This section looks for a density of 6.3 g/cm³ among 13 crystals that contain niobium, with a tolerance of 0.3 g/cm³. Calculations use rVV10 in Quantum ESPRESSO 7.5 and are done one by one.

Known values of the mean atomic mass for all candidates:

| candidate | mean atomic mass (u) |
|---|---|
| NbVN2 (P-6m2) | 43.0 |
| Ta2NbN3 (P-6) | 82.8 |
| Nb2GaC (P6_3/mmc) | 66.9 |
| NbAs (I4_1md) | 83.9 |
| NbVN2 (P3m1) | 43.0 |
| NbO2 (Pa-3) | 41.6 |
| Nb3RuCN2 (I4mm) | 60.0 |
| NbAlN2 (P3m1) | 37.0 |
| NbSn3S8 (P-3m1) | 58.8 |
| NbW7 (Im-3m) | 172.5 |
| Nb2O5 (C2/m) | 38.0 |
| NbN (rock salt) | 53.5 |
| Nb4Te3 (R-3m) | 107.8 |

The choice is guided by earlier results for crystals that contain niobium. In these, the density is mostly higher where the mean atomic mass is higher.

1. The search begins with NbN. The calculated density is 8.0 g/cm³.
2. This is too high. A crystal with a lower mean atomic mass is next: NbAlN2, with 37.0 u. It gives 5.0 g/cm³.
3. The value is below the target, so we pick a higher mean atomic mass. NbVN2 (P-6m2) has 43.0 u and gives 7.1 g/cm³.
4. To bring the value down, a crystal with a lower mean atomic mass is chosen. This is Nb2O5 (38.0 u), which gives 4.4 g/cm³.
5. The result falls short of the target. We move to NbO2, with a higher mean atomic mass of 41.6 u, and get 6.2 g/cm³.

This meets the target of 6.3 g/cm³. The search ends here.